Among 9 crystals of space group R3m that contain selenium, the search is for a crystal with an effective electron mass of 0.29 mₑ, allowing 0.02 mₑ. Each candidate's effective electron mass is computed in turn with rev-vdW-DF2 in CP2K 2026.2.

Previous calculations have established the band gap of all the candidates, which are summarised in the table below.

| candidate | band gap (eV) |
|---|---|
| GeSnTeSe | 0.4 |
| CdPb4Te4Se | 0.6 |
| HgPb4Te4Se | 0.4 |
| ZnPb3Se3S | 0.8 |
| Zn2Cd2Te3Se | 0.3 |
| Ge4SeS3 | 0.4 |
| Ge4Se3S | 0.3 |
| GeSb2Se4 | 0.3 |
| ScSbTeSe2 | 0.5 |

For crystals of space group R3m that contain selenium, earlier work suggests a general tendency: where the band gap is larger, the effective electron mass is mostly larger as well. The search makes use of this. For ScSbTeSe2, the first crystal examined, the result is 0.75 mₑ. Too high, then. Moving to a smaller band gap leads to Zn2Cd2Te3Se (0.3 eV), for which the calculation returns 0.05 mₑ. Too low, then. Moving to a larger band gap leads to GeSnTeSe (0.4 eV), for which the calculation returns 0.28 mₑ. The result identifies this crystal as the one sought, which concludes the search.